# The volume per atom of CsPbIBr2 (P4/mmm) and the strain along [110] under uniaxial stress needed to hit the target

My goal was a volume per atom of 43.266 Å³ for CsPbIBr2 (P4/mmm), within 0.020 Å³, by adjusting the strain along [110] under uniaxial stress. I did the calculations in VASP at the PBEsol level. Runs are possible only at -1.6, -0.8, 0, +0.8 and +1.6 %.

At 0 %, the first result was 43.457 Å³.

The value so far was too high. Since stretching a crystal usually gives it more volume, I knew which side to go to, and the next run at −0.8 % gave 43.356 Å³.

A linear estimate from the two latest runs gives about −1.51 %. The nearest available setting is −1.6 %, and there the result was 43.257 Å³.

This meets the target of 43.266 Å³ within the tolerance, and I ended the search after three runs.